Calculations with PBEsol in VASP 6.6.1 are used to find the strain along [001] under uniaxial stress that brings the density of RbOs2O6 (Fd-3m) to 7.103 g/cm³, within 0.009 g/cm³. Calculations are available only at the following settings: -3, -1.5, 0, +1.5 and +3 %.

A first run is made at 0 %. It gives 7.146 g/cm³. It is known that stretching a crystal usually lowers its density. As the value is too high, the search moves to +1.5 % and obtains 7.100 g/cm³. This meets the target of 7.103 g/cm³: +1.5 % gives 7.100 g/cm³, after two runs.